From 11 sheets that contain iodine, a crystal is to be identified whose minimum direct gap is 2.89 eV, within 0.10 eV. The minimum direct gap is obtained one candidate at a time from PBE+D3(BJ) calculations in the unnamed plane-wave code.

The mean nearest-neighbour distance of each candidate is known from earlier calculations and is listed below.

\begin{tabular}{lrr}
\hline
candidate & form & mean nearest-neighbour distance (Å) \\
\hline
Bi2I5Br & 2 layers & 3.02 \\
CaPb3I8 & 2 layers & 3.18 \\
LaYI2O2 & single layer & 2.65 \\
MgCdI4 & single layer & 2.94 \\
PbI2 & single layer & 3.25 \\
BiSbS2I2 & single layer & 2.76 \\
SrIF & 2 layers & 2.81 \\
NbI2O & 3 layers & 2.34 \\
CaCdI4 & 2 layers & 3.04 \\
LaBiI2O2 & 3 layers & 2.72 \\
Hg3AsSe3SI & 3 layers & 2.53 \\
\hline
\end{tabular}

The choice is guided by earlier results for sheets that contain iodine: where the mean nearest-neighbour distance is larger, the minimum direct gap is mostly larger as well.

The first crystal calculated is NbI2O, with a result of 0.77 eV. To raise the result, the search moves to a larger mean nearest-neighbour distance: BiSbS2I2, with 2.76 Å, gives 1.64 eV. As the value falls short of the target, the next candidate should have a larger mean nearest-neighbour distance. This is CaCdI4, at 3.04 Å, which gives 2.54 eV. A straight line through the last two results puts the target at a mean nearest-neighbour distance of about 3.15 Å. Of the crystals left, CaPb3I8 comes nearest, with 3.18 Å. It gives 2.87 eV. The result matches the target of 2.89 eV within the tolerance, so this crystal is the one looked for, found after four runs.